Among 15 single layers, one is sought whose ionisation energy equals 6.506 eV, to within 0.090 eV. Candidates are calculated one after another with PBE+D3(BJ), using the unnamed code. Previous calculations have established the band gap of each candidate, and these values are summarized in the table.

| candidate | band gap (eV) |
|---|---|
| MgAl2H8 | 4.682 |
| GaIn2Se3 | 1.732 |
| As2Se3 | 0.778 |
| LaYI2O2 | 3.577 |
| GaTeCl | 2.306 |
| TiSn3SeS7 | 0.493 |
| GeSn2Se6 | 0.478 |
| Zr3Hf2S10 | 1.105 |
| CaCdBr4 | 3.396 |
| ZrHf2TiS8 | 0.633 |
| ZrHf2Se6 | 0.453 |
| PtSnSe4 | 0.816 |
| Sb2TeSeS | 0.929 |
| PtSn2Se2S4 | 1.434 |
| NbI2O | 0.820 |

In single layers, a larger band gap has usually been associated with a higher ionisation energy. This observation, limited to single layers, guides the order in which candidates are examined. The first calculation concerns As2Se3 and yields an ionisation energy of 5.140 eV. Because this value is below the target, the next calculation concerns CaCdBr4, whose band gap is larger, at 3.396 eV. It returns 7.382 eV. A linear estimate from the last two results puts the target near a band gap of 2.373 eV. Of the candidates still available, GaTeCl, at 2.306 eV, is closest, and its calculation yields 6.505 eV. This crystal is therefore the one sought, and the search concludes.